This study searches for the biaxial strain in the (001) plane that brings the minimum direct gap of GeO2 (rutile) to 1.332 eV, to within 0.010 eV, using PBE calculations in VASP. Runs can be performed at -1.6, -0.8, 0, +0.8 and +1.6 %, and at no settings in between.

The first run, at 0 %, gives 1.201 eV. As the result is too low and the direction of change is not yet known, we try +0.8 % next and obtain 1.149 eV.

From the last two runs, a linear estimate puts the target at about −2.02 %. The closest setting available is −1.6 %, and there the result is 1.335 eV. This meets the target of 1.332 eV within the tolerance, so the search stops after three runs.